## A wanted band gap among crystals that contain silicon: search notes

Aim: find which of 13 crystals that contain silicon reaches a band gap of 5.60 eV, give or take 0.10 eV. Method v2-sregTM, program VASP, one crystal at a time. The geometries come from an earlier relaxation with HSE06. For all candidates the mean atomic mass is known beforehand, as listed here:

```
candidate           mean atomic mass (u)
ZnSiN2 (Pna2_1)                    30.37
TiSiO4 (F-43m)                     23.32
ZrSiGeSnO8 (I-4m2)                 36.55
SiS2 (C222_1)                      30.74
ZrSiO4 (F-43m)                     30.55
Zr2SiGeO8 (I-4m2)                  34.26
SiGeSn2O8 (I-4m2)                  38.84
HfSiO4 (F-43m)                     45.10
SiO2 (C222_1)                      20.03
MgSiAs2 (I-42d)                    50.56
CaSi2O5 (C2/c)                     22.03
SiSe2 (C222_1)                     62.01
Si3N4 (P31c)                       20.04
```

My choice follows earlier results for crystals that contain silicon, in which a higher mean atomic mass mostly came with a smaller band gap.

First candidate: SiGeSn2O8. Its band gap comes out as 2.25 eV. Too low, so next a crystal with a lower mean atomic mass: SiO2, at 20.03 u. It gives 5.58 eV. This is the crystal sought. Search finished after two runs.